The aim is to find the biaxial strain in the (111) plane that brings the volume per atom of GdBi (rock salt) to 30.707 Å³, with a tolerance of 0.050 Å³. Runs were done with PBEsol in VASP 6.6.1. Runs can only be performed at the following settings: -1.6, -0.8, 0, +0.8 and +1.6 %.

The first run, at 0 %, gives 31.163 Å³. The value so far is too high. Since stretching a crystal usually gives it more volume, the next run uses -1.6 %, which gives 30.688 Å³. This falls within the tolerance, so the search is complete after two runs. If the runs are interpolated, exactly 30.707 Å³ corresponds to about -1.536 %.